Task: tune the pressure until In2TeC (R-3m) has a density of 7.421 g/cm³, within 0.008 g/cm³. All runs are PBE in VASP. The available settings are limited to 0, 0.5, 1 and 1.5 GPa, and the answer must be sought among these.

First run at 0 GPa: 7.321 g/cm³. With the value too low and knowing that pressure raises the density, we step over to 1 GPa. That run gives 7.423 g/cm³. Close enough to 7.421 g/cm³, so we're done. Interpolated between runs, exactly 7.421 g/cm³ would come at roughly 0.980 GPa.